### Tuning the lattice parameter b of WMoTe4 (single layer) by share of Te replaced by Se

At which share of Te replaced by Se does WMoTe4 (single layer) have a lattice parameter b of 5.67 Å? Tolerance 0.02 Å. Runs use PBEsol in GPAW. The available settings are 0, 37.5, 50, 75 and 100 %. Nothing in between can be run.

Run 1, at 75 %, gives 5.75 Å. Over the target. A second setting is needed, 50 %. Result is 5.84 Å. A line through the last two points hits the target near 97 %. Closest option is 100 %. Got 5.66 Å. This meets the target of 5.67 Å. Done after three runs.